### Selecting from crystals that contain hafnium by mean nearest-neighbour distance

This search covers 9 crystals that contain hafnium. It seeks a mean nearest-neighbour distance of 2.190 Å (tolerance 0.020 Å) and calculates it with PET-MAD-S 1.6 in UPET 0.3.1 for one candidate at a time. Known mean atomic masses of the candidates:

```
candidate,structure,mean atomic mass (u)
ZrHfSi2O8,I-4,37.8
HfTa2Ge6,C222,108.5
Hf2TiVSi8,Cm,56.7
Zr3Hf2SiCN3,Imm2,71.3
BaHfCCl,R3m,90.8
HfTiPb2O6,P4/mmm,73.7
Hf2Mo2C3N,R3m,74.9
Zr3HfIn6Au6,I-42m,145.2
SrHfO3,I4/mcm,62.8
```

The choice is guided by earlier results for crystals that contain hafnium: where the mean atomic mass is higher, the mean nearest-neighbour distance is mostly larger as well. First: HfTa2Ge6, with a mean nearest-neighbour distance of 2.672 Å. Above the target. A lower mean atomic mass is tried with SrHfO3 (62.8 u), which gives 2.182 Å. This is the crystal the search was for, and no further candidate is checked.